This part looks for a crystal among 9 crystals of three elements whose density is 4.57 g/cm³, with a tolerance of 0.30 g/cm³. Candidates are calculated one after the other with PET-OMAD-S, using UPET. The mean atomic mass of each candidate is already known and is listed in the table below.

```
candidate	structure	mean atomic mass (u)
La3YSe4	Pm-3m	102.7
Hf3Bi2S3	P-62m	131.2
Zr4AlGe	P-6m2	77.4
PdWGe	P4/nmm	121.0
Cs4IBr3	Im-3m	112.3
TaPdGe	P4/nmm	120.0
Ta2Pd5Ir5	P2/m	154.6
GaIn5N6	Cm	60.7
AlBAs2	Cm	46.9
```

Earlier results for crystals of three elements show that those with a higher mean atomic mass mostly also have a higher density. This was used to guide the choice of candidates. For the first candidate, Zr4AlGe, the calculated density is 6.63 g/cm³. This is too high, so the next candidate has a lower mean atomic mass: GaIn5N6, with 60.7 u. It gives 6.81 g/cm³. The result for GaIn5N6 does not follow the rule of thumb and lies further from the target. This means that other things besides the mean atomic mass play a part, and the search goes on. Since the result is above the target, a crystal with a lower mean atomic mass is chosen next. This is AlBAs2, whose mean atomic mass is 46.9 u, and it gives 4.36 g/cm³. Since this lies within the tolerance, this crystal is the one being searched for.